The question is which of 15 crystals of four elements has an effective electron mass of 1.864 mₑ, within 0.040 mₑ. We calculate the effective electron mass one candidate at a time with mBJ in VASP. The crystal structures had been relaxed beforehand with r2SCAN.

From earlier calculations, the candidates have the following values of band gap:

| candidate | structure | band gap (eV) |
|---|---|---|
| BaCaSn2O6 | Amm2 | 2.608 |
| Zn4SiGeO8 | P3m1 | 4.235 |
| ScGa2In3N6 | C2/m | 2.096 |
| ZrSiGe2O6 | Pmm2 | 2.704 |
| Sr2TiPbO6 | Amm2 | 1.554 |
| Ca6Si2SO | C2/m | 1.026 |
| Sr3ZrTi2O9 | Cmmm | 3.126 |
| Al2GaInO6 | Cm | 4.064 |
| Zn3CdSeS3 | R3m | 2.993 |
| ZrHf2GeO8 | Cm | 5.054 |
| MgZnSn2As4 | Aem2 | 0.548 |
| YScAl2O6 | Imm2 | 4.953 |
| Zn2CdHg2S5 | Imm2 | 1.856 |
| ScTaPb2O6 | C2/m | 3.434 |
| ScAl3Ga4N8 | Pm | 3.818 |

The choice is guided by earlier results for crystals of four elements, where a larger band gap usually came with a larger effective electron mass.

1. For the first candidate, Sr2TiPbO6, the effective electron mass is 0.474 mₑ.
2. We fell short, so the next pick has a larger band gap. That is YScAl2O6, with 4.953 eV, giving 1.880 mₑ.

So this is the one, and the search ends here.